For SiC (zinc blende), we seek the biaxial strain in the (001) plane at which the volume per atom comes to 10.063 Å³ within 0.020 Å³, using PBEsol calculations in GPAW 26.7.0. Calculations are available only at -3.6, -2.4, -1.2 and 0 %, so the answer must be chosen from these settings.

Starting at 0 % gives 10.392 Å³.

It is known that stretching a crystal usually gives it more volume. The present value is too high, so the search moves to -2.4 % and obtains 10.064 Å³. With this result inside the tolerance, the search stops.